## Density as a criterion for choosing among crystals that contain iridium

For 16 crystals that contain iridium, the density is not yet known. The crystal that reaches 11.59 g/cm³, within 0.40 g/cm³, is located by calculating the candidates successively with PET-OMat-S in UPET 0.3.1.

Known in advance for all candidates is the mean atomic mass, as listed here:

```
candidate      structure  mean atomic mass (u)
Al3Cu2Ir            Cmmm                 66.71
NiIr2RuSi8          Cmmm                 64.07
NbIr3         Cu3Au type                167.39
Ni2AgIr3            P3m1                133.65
Ti2IrRuSi4            Pm                 62.67
AlCuIr              P3m1                 94.25
IrMoSi      half-Heusler                105.42
Ir3Mo           P6_3/mmc                168.15
CoIr                R-3m                125.58
GdScIr4            F-43m                161.85
TiIrWMo            F-43m                129.97
PtIr3Ge4              Pm                132.78
BaScIr6Si4        P6/mmm                120.66
Nb2PtIrW4             Pm                163.56
Ga4CuIr             I422                 89.11
Ir3WO8              P2/m                 74.04
```

For crystals that contain iridium, previous results indicate that the density is mostly higher where the mean atomic mass is higher. The choice of the next candidate is based on this trend.

The search begins with NiIr2RuSi8. Its density is calculated to be 7.09 g/cm³. This is too low, so a crystal with a higher mean atomic mass is taken next: BaScIr6Si4, whose mean atomic mass is 120.66 u. It gives 11.84 g/cm³. This crystal therefore meets the requirement, and the search ends.